## Finding the pressure that gives W2Se3S (P-3m1) a target density

Runs with PET-OMat-S+D3(BJ) in UPET 0.3.1 are used to find the pressure at which the density of W2Se3S (P-3m1) equals 9.350 g/cm³ within 0.010 g/cm³. Calculations are available only at the following settings: 0, 0.5, 1 and 1.5 GPa.

We start at 1 GPa and obtain 9.275 g/cm³. So far the result is too low. It is known that pressure raises the density. The search therefore continues with 1.5 GPa and obtains 9.351 g/cm³. That falls within the tolerance, which ends the search. It took two runs in total. The runs, interpolated, give about 1.493 GPa as the setting for exactly 9.350 g/cm³.